## Finding the biaxial strain in the (001) plane that gives CuO (P4_2/mmc) a desired maximum zone-centre phonon frequency without LO shift

At which biaxial strain in the (001) plane does the maximum zone-centre phonon frequency without LO shift of CuO (P4_2/mmc) come to 521.9 cm⁻¹, within 0.7 cm⁻¹? We settle this by calculations with PBE in CP2K. Calculations are available only at the following settings: -1.5, -0.75, 0, +0.75 and +1.5 %.

Starting at -0.75 %, the result is 520.2 cm⁻¹. That falls short of the target. To learn which direction helps, we make a second run at 0 %, which gives 522.1 cm⁻¹.

That is close enough to the target of 521.9 cm⁻¹, and the search stops. Interpolated between the runs, the setting for exactly 521.9 cm⁻¹ is about -0.079 %.